We look for the pressure that brings the refractive index at 589 nm of PbS (Cmcm) to 5.072 (tolerance 0.030), calculating with r2SCAN+rVV10 in VASP. The available settings are 0, 2, 4, 6 and 8 GPa, and no others.

The search begins at 0 GPa, with a result of 4.581. Too low on the first run, at the edge of the range. Only one direction is left to search. With 4 GPa, the result is 4.907.

A straight line through the last two runs reaches the target at about 6.0 GPa. The nearest available setting is 6 GPa, which gives 5.051. That matches 5.072 within the tolerance, so no more runs are needed.

Below is a summary of the runs, in the sequence they were carried out.

```
pressure (GPa)  refractive index at 589 nm
0                                    4.581
4                                    4.907
6                                    5.051
```